At which pressure does the minimum direct gap of Pb6SeS5 (C2/m) equal 0.51 eV, within 0.01 eV? Calculations with r2SCAN in GPAW 26.7.0 settle it. The search is limited to 0, 1, 2 and 4 GPa. Runs cannot be made at any other setting.

A first calculation at 0 GPa gives 0.63 eV. Run one sat at the edge of the available settings. It came out too high. The remaining candidates all lie on one side. Next is 1 GPa. Its value is 0.57 eV. The last two runs define a straight line. It meets the target near 2.0 GPa. The run is made at 2 GPa, the nearest setting, and gives 0.51 eV. This run at 2 GPa gives 0.51 eV. That is close enough to 0.51 eV. The search ends here.